Calculations with WC in SIESTA are used to find the biaxial strain in the (001) plane that brings the minimum direct gap of ZrSnPb2O6 (Pmm2) to 2.43 eV, within 0.01 eV. Calculations can be done at -1, 0, +1 and +2 % and at no other setting.

The first run, at 0 %, gives 2.53 eV. The value is too high. Since a single run does not show the direction, a second one follows at -1 % and gives 2.57 eV.

By a linear estimate from the last two runs, the target lies at about +2.5 %. The next run is at +2 %, the nearest available setting, and gives 2.43 eV. This agrees with 2.43 eV to within the tolerance, and the search is complete.

All runs described in this section are collected in the following table in the order they were carried out.

\begin{tabular}{lr}
\hline
strain (\%) & minimum direct gap (eV) \\
\hline
0 & 2.53 \\
-1 & 2.57 \\
2 & 2.43 \\
\hline
\end{tabular}